From a set of 10 crystals that contain gallium, a crystal with a band gap of 1.694 eV (tolerance 0.100 eV) is sought. The calculations are carried out with HSE06 in VASP 6.6.1, for one candidate at a time. Relaxation of the crystal structures had been carried out beforehand with PBEsol. Each candidate is listed below with its previously known mean atomic mass.

| candidate | structure | mean atomic mass (u) |
|---|---|---|
| AlGaO3 | R32 | 29 |
| Al5Ga2InAs6P2 | Pm | 56 |
| GaIn3N4 | P3m1 | 59 |
| Ga2Tl2SeS3 | Pma2 | 90 |
| Y2Al3Ga3N8 | Pm | 36 |
| Al2GaN3 | Immm | 28 |
| ScGaIn2O6 | P-6m2 | 44 |
| Cs2GaAgCl6 | P4/mmm | 66 |
| AlGaIn2Sb4 | Pmm2 | 102 |
| Li2Ga4CuAgS8 | Amm2 | 45 |

Among crystals that contain gallium, earlier results indicate that a higher mean atomic mass mostly goes with a smaller band gap. The choice of candidates follows this trend.

For the first candidate, Al2GaN3, the calculation yields 4.078 eV. That is too high, so the next candidate has a higher mean atomic mass: GaIn3N4, at 59 u. It gives 0.998 eV. A linear estimate from the two most recent results places the target near a mean atomic mass of 52 u. The closest remaining candidate is Al5Ga2InAs6P2 (56 u), which yields 1.952 eV. The search ends here without a match. Judging by the results obtained so far and by the rule that guided the search, the crystal sought should have a mean atomic mass between 56 u and 59 u, yet none of the candidates not yet computed falls within that interval. The closest value found was that of Al5Ga2InAs6P2, at 1.952 eV.